### Finding the biaxial strain in the (0001) plane that gives Be (hcp) a chosen maximum zone-centre phonon frequency without LO shift

Runs with PBEsol in GPAW are used to find the biaxial strain in the (0001) plane that brings the maximum zone-centre phonon frequency without LO shift of Be (hcp) to 702 cm⁻¹, within 1 cm⁻¹. Calculations are available only at -0.8, 0, +0.8 and +1.6 %.

The first run, at 0 %, gives 707 cm⁻¹. Too high, but a single run gives no direction. A second run at +0.8 % gives 702 cm⁻¹. This meets the target of 702 cm⁻¹ within the tolerance after two runs.